This search looks for the biaxial strain in the (0001) plane that gives SiSnC2 (P6_3mc) a volume per atom of 12.74 Å³, within 0.03 Å³. All runs use PBE+D3(BJ) in SIESTA 5.4.2. The available settings are -2.4, -1.6, -0.8 and 0 %, and no others can be run.

At -0.8 %, the first calculation gives 13.10 Å³.
Running -1.6 % next gives 12.92 Å³. The choice of side comes from the fact that stretching a crystal usually gives it more volume, and the value before it was too high.
A straight line through the last two runs reaches the target at about -2.40 %. The nearest available setting is -2.4 %, which gives 12.74 Å³.
With that, the result is inside the tolerance and no further runs are needed.